# Finding a wanted band gap among crystals of two elements

Here the question is which of 12 crystals of two elements has a band gap of 2.6 eV, within 0.2 eV. To answer it, I calculate the band gap with PBEsol+D3(BJ) in SIESTA 5.4.2, one crystal at a time. The geometries were fixed in advance by a relaxation with PBEsol, and these calculations used them as they were. For every candidate I already know the mean atomic mass, as the following table shows.

```
candidate        mean atomic mass (u)
Sr2Ge (Pnma)                     82.6
InSb (wurtzite)                 118.3
GeO2 (C2/c)                      34.9
SiC (P3m1)                       20.0
NaN3 (R-3m)                      16.3
SnO2 (I4/m)                      50.2
Sn3N4 (P6_3/m)                   58.9
MgS (rock salt)                  28.2
Sr2Pb (Pnma)                    127.5
Sb2O3 (Pccn)                     58.3
MgSe (wurtzite)                  51.6
Si3N4 (P6_3/m)                   20.0
```

Within crystals of two elements, the earlier data show that a higher mean atomic mass usually means a smaller band gap. This guides which crystal I look at next. The first candidate is Si3N4. Its band gap comes out as 4.0 eV. The result lies above the target. Next I take MgSe, with a higher mean atomic mass of 51.6 u, and obtain 2.7 eV. This is the crystal I was looking for, so the search ends here.